The question was at which biaxial strain in the (100) plane GaCuW2O8 (P2) would have a strain normal to the plane of -1.654 %, to within 0.200 %. Calculations with CHGNet 0.3.0 in the chgnet package were used to answer it. Runs were possible only at the settings -1.5, -0.75, +0.75 and +1.5 %, so the calculations were limited to these values.

A first run was made at -1.5 %. It gave 1.662 %. At this point the value was too high. From physics, a crystal that is stretched in a plane usually gets thinner across it. Following this, -0.75 % was run next and gave 0.850 %. A linear estimate based on the last two runs gave about +1.56 %. The run at the nearest available setting, +1.5 %, gave -1.698 %. Since this lay within the tolerance, no further runs were needed, and three runs had been made in total.